The question was at which biaxial strain in the (11-20) plane the density of ScInO3 (P3m1) reached 5.81 g/cm³, within 0.01 g/cm³. It was answered with PBEsol calculations in GPAW. Runs were available for -2.4, -1.2, 0, +1.2 and +2.4 %, and only for these.

The search began at 0 %, which gave 5.93 g/cm³. +1.2 % was run next and gave 5.85 g/cm³. It lay on the side indicated by physics, since stretching a crystal usually lowers its density and the value so far had been too high.

The direction was right but the target was not yet reached, so a run at +2.4 % followed, giving 5.78 g/cm³. For the target of 5.81 g/cm³, the search stopped at the neighbouring settings +1.2 % and +2.4 %, whose results lay on opposite sides of it and outside the tolerance. Of these, +2.4 % came closer, with 5.78 g/cm³. A straight-line estimate between the two gave about +1.9 %.